I want to find the biaxial strain in the (110) plane at which Fe (bcc) has a net spin moment per atom of 2.09 μB, within 0.01 μB. For this I use PBEsol+SOC in VASP. Before these calculations, the structures had been relaxed with another method, namely PBEsol. The runs I have available cover 0, +1, +2 and +3 % and nothing in between.

I begin at +1 %, which gives 2.12 μB. So far the result is too high, but one point alone does not show the direction. At +3 % I obtain 2.18 μB.

A straight line through the last two runs reaches the target at about 0.0 %. The nearest setting available is 0 %, which gives 2.09 μB. This is close enough to the target of 2.09 μB, and the search ends after three runs.

The table below lists all the runs I have just described, in the order in which I made them.

| strain (%) | net moment per atom (μB) |
|---|---|
| 1 | 2.12 |
| 3 | 2.18 |
| 0 | 2.09 |